The search covers 14 crystals that contain sodium and seeks a maximum zone-centre phonon frequency without LO shift of 771 cm⁻¹, within 20 cm⁻¹, using SevenNet-l3i5 in SevenNet for one candidate after another. Earlier calculations give the volume per atom of each candidate, as the following table lists.

| candidate | volume per atom (Å³) |
|---|---|
| Na3As (P6_3/mmc) | 25.44 |
| Na2O (Pn-3m) | 21.70 |
| Na2LiS3 (Amm2) | 21.16 |
| NaSb (P4/mmm) | 26.43 |
| Na4CaTe2Cl2 (I4/mmm) | 28.45 |
| NaYGe2O6 (P4/mmm) | 10.76 |
| NaInSnO4 (Pmc2_1) | 13.14 |
| NaNb4O5F (P4/mmm) | 13.45 |
| NaMn2InSe4 (I-42m) | 28.56 |
| NaCd2 (cubic Laves) | 25.66 |
| NaLaZr2O6 (I-42m) | 13.99 |
| NaLiY2Te4 (Cm) | 30.70 |
| Na3Al3Ga2N6 (P-6) | 12.47 |
| Na3Sb (P6_3/mmc) | 29.91 |

In earlier results for crystals that contain sodium, the maximum zone-centre phonon frequency without LO shift is mostly lower when the volume per atom is larger. The candidates are chosen with this in mind. The search starts with NaInSnO4, whose maximum zone-centre phonon frequency without LO shift comes out at 597 cm⁻¹. That is too low, so the next candidate has a smaller volume per atom: NaYGe2O6, with a volume per atom of 10.76 Å³. It gives 758 cm⁻¹. The crystal therefore fits the target, which ends the search.